Using MACE-MPA-0 in MACE 0.3.16, we will calculate the Debye temperature of 9 crystals of four elements one by one until we find one at 438 K, allowing a deviation of 10 K.

The following table shows the mean atomic mass of each candidate, known in advance.

| candidate | mean atomic mass (u) |
|---|---|
| InB5Sb4P2 (P3m1) | 59.8 |
| Mg2Cd3HgTe6 (Cm) | 112.7 |
| LuAlGa2O6 (R3) | 43.7 |
| CsPbBr2Cl (P4/mmm) | 107.1 |
| CoPt3Si3Ge (Pm) | 100.1 |
| Cd4SiGeO8 (P2/m) | 48.5 |
| CoNiPtRu (Pmmm) | 103.4 |
| AlGa3SbP3 (P3m1) | 56.4 |
| Bi4TeSeO4 (Cmmm) | 110.6 |

For crystals of four elements, earlier results show a common pattern: when the mean atomic mass is higher, the Debye temperature is mostly lower. Let's use that to pick candidates.

First on the list is Mg2Cd3HgTe6, which gives a Debye temperature of 156 K.

Because the result is too low, we choose LuAlGa2O6, whose mean atomic mass of 43.7 u is lower. Its result is 506 K.

A straight line through the last two results puts the target at a mean atomic mass of about 57.1 u. Among the crystals left, AlGa3SbP3 comes nearest (56.4 u), and it gives 339 K.

Using a straight line through the two latest results, the estimate is a mean atomic mass of about 48.9 u. Of the candidates left, Cd4SiGeO8 (48.5 u) is closest, and its result is 411 K.

So far the search has not found a match. From the results and the rule that guided the search, the crystal we want should have a mean atomic mass between 43.7 u and 48.5 u, yet none of the remaining candidates falls in that range. The closest result came from Cd4SiGeO8, with 411 K.